This search covers 9 crystals of space group P4_2/mnm that contain sulfur. The aim is a mean nearest-neighbour distance of 2.497 Å, within 0.010 Å, calculated with PBEsol in VASP 6.6.1, one crystal after another.

Each candidate comes with a known mean atomic mass, as follows:

| candidate | mean atomic mass (u) |
|---|---|
| BeS | 20.5 |
| KNiPS4 | 36.7 |
| WS2 | 82.7 |
| CdS | 72.2 |
| TiS2 | 37.3 |
| V2MoS6 | 43.4 |
| HgS | 116.3 |
| MgS | 28.2 |
| ZnS | 48.7 |

For crystals of space group P4_2/mnm that contain sulfur, earlier results link a higher mean atomic mass to a larger mean nearest-neighbour distance in most cases. That guides which candidate comes next.

We begin the search at BeS, which yields 2.077 Å.

Too low. We pick HgS with a higher mean atomic mass of 116.3 u and obtain 2.505 Å.

HgS yields 2.505 Å, close enough to 2.497 Å. Done after two runs.